For BaSrCu2S2F2 (P4mm), the mean nearest-neighbour distance depends on shear strain between [110] and [001]. Which value gives 2.454 Å, within 0.001 Å? r2SCAN calculations in the unnamed code decide. We may pick from 0, +1.2, +2.4 and +3.6 %. No other setting can be run.

We start at +1.2 %. The result is 2.450 Å.

This falls short of the target. A single point cannot show the way. At +2.4 %, the second run gives 2.446 Å.

Draw a straight line through the last two results. It hits the target at about 0.0 %. We run the nearest setting, 0 %, and get 2.453 Å.

That is close enough to 2.454 Å. The search stops after three runs.

The next table collects the runs described above. Their order is the order in which they were made.

| strain (%) | mean nearest-neighbour distance (Å) |
|---|---|
| 1.2 | 2.450 |
| 2.4 | 2.446 |
| 0 | 2.453 |